This protocol describes a search through 9 crystals that contain calcium for a maximum zone-centre phonon frequency without LO shift of 644 cm⁻¹, within 10 cm⁻¹. The candidates are calculated one by one with SIESTA at the LDA level. The table below lists the mean nearest-neighbour distance of each candidate, known from earlier calculations.

| candidate | mean nearest-neighbour distance (Å) |
|---|---|
| CaCuO2 (P4/mmm) | 2.03 |
| SrCaSbI (Pmmm) | 3.13 |
| Ca3SnSe (Pm-3m) | 2.88 |
| CaCuSO (Pmmm) | 2.21 |
| Ca2MgSbN (P4/mmm) | 2.46 |
| Ca2MgAsN (P4/mmm) | 2.40 |
| Ca3SnO (Pm-3m) | 2.55 |
| Ca2MgPN (P4/mmm) | 2.38 |
| CaSiGe (R3m) | 2.65 |

Earlier results for crystals that contain calcium show that those with a larger mean nearest-neighbour distance mostly have a lower maximum zone-centre phonon frequency without LO shift. This guides the choice of the next candidate. For Ca3SnO, the first candidate, the maximum zone-centre phonon frequency without LO shift is 334 cm⁻¹. Since we are below the target, we move to a smaller mean nearest-neighbour distance. CaCuO2, at 2.03 Å, gives 641 cm⁻¹. This value matches the target of 644 cm⁻¹, so the crystal is the one sought, and we stop here.